Problem: among 13 crystals that contain sodium, find one with a volume per atom within 0.8 Å³ of 27.1 Å³. Method: PBE, in Quantum ESPRESSO 7.5, calculating one candidate after another.

The following table gives the known mean atomic mass of each candidate.

```
candidate              structure  mean atomic mass (u)
NaAgO               half-Heusler                 48.95
Na4Tl3Hg                   P-4m2                113.21
NaS2N                       Imm2                 25.28
NaTiS2                      R-3m                 33.74
NaAuBrCl                     R3m                 83.83
NaAgH2O2                      Pm                 27.48
NaLaAsI                   P4/mmm                 90.93
BaNa4S2I2                 P4/mmm                 60.80
Na2LaYO4                    C2/m                 42.22
NaPd2                   P6_3/mmc                 78.61
Na2TiWO6                      R3                 37.37
NaLiHf4Cu2Se10              Amm2                 92.26
NaNbO3          cubic perovskite                 32.78
```

Among crystals that contain sodium, a higher mean atomic mass mostly goes with a larger volume per atom, according to earlier results. This helps us choose the next candidate.

The first candidate is Na2TiWO6, and its volume per atom comes out as 11.7 Å³.

The result is below the target. The next candidate should have a higher mean atomic mass, so we take NaLiHf4Cu2Se10 (92.26 u) and obtain 24.3 Å³.

Drawing a straight line through the last two points, we expect the target near a mean atomic mass of 104.46 u. The closest remaining candidate is Na4Tl3Hg, at 113.21 u, which yields 27.4 Å³.

That matches the target of 27.1 Å³, and the search is complete.